Goal: among 9 crystals that contain zinc, find one with a formation energy of -0.742 eV/atom within 0.070 eV/atom. Each candidate is calculated in turn with PBE using VASP.

The table below lists the mean atomic mass of each candidate, which is already known.

| candidate | structure | mean atomic mass (u) |
|---|---|---|
| Zn3Ge3P4F4 | Imm2 | 43.85 |
| Zn8Co2Pd3 | I-43m | 73.86 |
| Ca3ZnO4 | Imm2 | 31.20 |
| Mg3Zn5O8 | Amm2 | 32.99 |
| Tb5Zn2In2Fe2 | Pbam | 115.16 |
| Zn2Cu5 | R-3m | 64.07 |
| Zn4TeSeO2 | P-42m | 62.51 |
| Zn2CdTe3 | Imm2 | 104.33 |
| ZnAl6SnN8 | Pm | 28.63 |

Earlier results for crystals that contain zinc show that those with a higher mean atomic mass mostly have a higher formation energy. This guides the choice. For Ca3ZnO4, the first candidate, the formation energy is -2.471 eV/atom. Too low. Turning to a higher mean atomic mass, the next candidate is Zn2CdTe3 (104.33 u), which gives -0.457 eV/atom. Since the result exceeds the target, Zn8Co2Pd3 follows, with a lower mean atomic mass of 73.86 u, and yields -0.226 eV/atom. Contrary to the rule of thumb, Zn8Co2Pd3 takes the result away from the target, showing that mean atomic mass is not the whole story. Searching continues. Since the result exceeds the target, Zn4TeSeO2 follows, with a lower mean atomic mass of 62.51 u, and yields -0.773 eV/atom. Target reached: Zn4TeSeO2 gives -0.773 eV/atom, close enough to -0.742 eV/atom, after four runs in all.